Finding a crystal with a set volume per atom among crystals of four elements

The question is which of 10 crystals of four elements has a volume per atom of 28.19 Å³, within 0.70 Å³. The volume per atom is calculated with r2SCAN in VASP 6.6.1, one candidate at a time. The mean atomic mass is available for all candidates. The table shows it.

| candidate | mean atomic mass (u) |
|---|---|
| AlCd2AgTe4 (I-42m) | 108.8 |
| BeCd2SeS2 (P3m1) | 62.8 |
| Zn2SiGeSb4 (Pc) | 89.8 |
| ZrTi2VSi8 (Amm2) | 38.5 |
| Ta2Nb2CN3 (Cm) | 75.2 |
| ZnCu2PbTe4 (Aem2) | 113.8 |
| La2SnPbO6 (P4/mmm) | 70.0 |
| MgMn6Ge3Sn3 (P-6m2) | 71.4 |
| HfGeSn2As4 (Cm) | 98.5 |
| V2W2BC3 (Cm) | 64.6 |

Earlier results for crystals of four elements show a trend. Those with a higher mean atomic mass mostly have a larger volume per atom. This guides the choice of candidates.

1. La2SnPbO6 is calculated first. It gives 15.35 Å³.
2. The last result is too low. A crystal with a higher mean atomic mass is next. This is AlCd2AgTe4, with a mean atomic mass of 108.8 u. It gives 32.93 Å³.
3. A linear estimate from the last two results gives a mean atomic mass of about 98.3 u. The closest remaining candidate is HfGeSn2As4, with 98.5 u. Its result is 29.10 Å³.
4. The target should lie near a mean atomic mass of 96.1 u, by a straight line through the last two results. Zn2SiGeSb4 has 89.8 u, the nearest value left. The calculation gives 28.03 Å³.

The tolerance is met. This crystal is the result of the search.